Si2Sn (I-4m2): the biaxial strain in the (110) plane needed for a wanted density

Using GFN1-xTB in tblite, I look for the biaxial strain in the (110) plane at which Si2Sn (I-4m2) reaches a density of 3.892 g/cm³, within 0.006 g/cm³. I can run calculations only at the following settings: -1.6, -0.8, 0, +0.8 and +1.6 %.

My first run is at 0 %. It gives 3.850 g/cm³. Result so far: too low. It is known that stretching a crystal usually lowers its density, which points to -1.6 %. That run gives 3.904 g/cm³.

With the target between the values at -1.6 % and 0 %, I choose -0.8 % next. The result is 3.876 g/cm³. I found no setting that works. The target of 3.892 g/cm³ lies between the results for -1.6 % and -0.8 %, which are neighbours in the list, yet both miss the tolerance. Closest: -1.6 %, with 3.904 g/cm³. Linear interpolation puts the target near -1.26 %.